Our goal is a crystal with a mean nearest-neighbour distance of 2.24 Å, allowing 0.03 Å either way. There are 11 crystals of two elements to choose from, and each calculation, done with revPBE in GPAW, covers one of them. The candidates and their known mean atomic mass are as follows.

\begin{tabular}{lr}
\hline
candidate & mean atomic mass (u) \\
\hline
VH2 (fluorite) & 17.65 \\
Si3Ge (P-3m1) & 39.22 \\
HfO2 (fluorite) & 70.16 \\
AlRu (CsCl type) & 64.03 \\
NbH2 (fluorite) & 31.64 \\
SiC (zinc blende) & 20.05 \\
Ta4Ge3 (C2/m) & 134.53 \\
PdPt2 (P-3m1) & 165.53 \\
SnO2 (fluorite) & 50.24 \\
MgO (rock salt) & 20.15 \\
GaAs (wurtzite) & 72.32 \\
\hline
\end{tabular}

This trend holds for crystals of two elements in earlier results: a higher mean atomic mass mostly comes with a larger mean nearest-neighbour distance. It helps us decide which candidate to try.

First up is NbH2, with a result of 1.98 Å.

Being below the target, the result points to a higher mean atomic mass. For HfO2 (mean atomic mass 70.16 u), the calculation gave 2.22 Å.

This crystal fits the target, and the search is done.